For SiGeSn2O8 (Cmmm), which strain along [001] under uniaxial stress gives a band gap of 1.309 eV? Within 0.010 eV is close enough. Calculations with PBEsol+D3(BJ) in GPAW 26.7.0 will tell. The calculations used structures already relaxed with a different method, PBEsol. We can only run the calculations at -2.4, -1.2, 0, +1.2 and +2.4 %.

To begin, we take 0 %. This yields 1.167 eV.

The result lies below the target, and one run gives no direction. So we also run at -1.2 %, which gives 1.235 eV.

From the last two runs, a linear estimate gives roughly -2.5 %. The closest setting we can use is -2.4 %. There the value is 1.306 eV.

That lies within the tolerance. The search is complete after three runs.